## Selecting among films with (100) faces by electron affinity

This section records a search among 11 films with (100) faces for one with an electron affinity of 3.46 eV, with a tolerance of 0.06 eV. Candidates are calculated one after another with HSE03 using VASP. The structures used had previously been relaxed with PBEsol.

The following table lists the band gap of the candidates, drawn from calculations carried out earlier.

| candidate | crystal structure | film | band gap (eV) |
|---|---|---|---|
| SiGe3(100) | P-4m2 | 13.9 Å, H-capped | 1.33 |
| TiSnO4(100) | I-4m2 | 5.8 Å | 3.44 |
| TiAg4S4(100) | I-42m | 11.8 Å | 1.52 |
| Mg4CdS5(100) | I-4m2 | 4.0 Å | 3.72 |
| Bi2SO2(100) | I4/mmm | 3.8 Å | 2.33 |
| Si3SnF(100) | – | 13 Å, H-capped, F at the surface | 1.17 |
| LaCuSeO(100) | P4/nmm | 4.0 Å | 1.90 |
| ZrTiO4(100) | I-4m2 | 7.8 Å | 4.32 |
| In3As2N(100) | Imm2 | 4.0 Å | 2.12 |
| MgHg2SeS2(100) | I-4m2 | 8.4 Å | 1.72 |
| Si3SnH(100) | – | 13 Å, H-capped, H at the surface | 1.30 |

The choice is guided by earlier results for films with (100) faces: within that group, those with a larger band gap mostly show a smaller electron affinity.

1. Beginning with MgHg2SeS2(100), the result is 4.35 eV.
2. Too high, so the search moves to a larger band gap. Bi2SO2(100), at 2.33 eV, yields 3.10 eV.
3. On a straight line through the two latest results, the target corresponds to a band gap of about 2.15 eV. Among the remaining candidates In3As2N(100) is nearest, with 2.12 eV. Its value is 3.49 eV.

Being within the tolerance, this crystal satisfies the search, and no further candidates are examined.